Worked exercise: using PBEsol in VASP 6.6.1, determine the share of P replaced by Ge for which the distance to the site's neighbours of AlBP2 (C2/m) equals 2.0422 Å to within 0.0020 Å. The settings at which a run can be made are 0, 6.25, 12.5 and 25 %, and none besides.

The first run, at 6.25 %, gives 2.0335 Å. Since the result is too low and its trend is not yet known, a second calculation is carried out at 12.5 %, giving 2.0386 Å.

Since the last step helped without reaching the target, we carry on to 25 % and find 2.0428 Å. This meets the target of 2.0422 Å within the tolerance, and the search ends after three runs.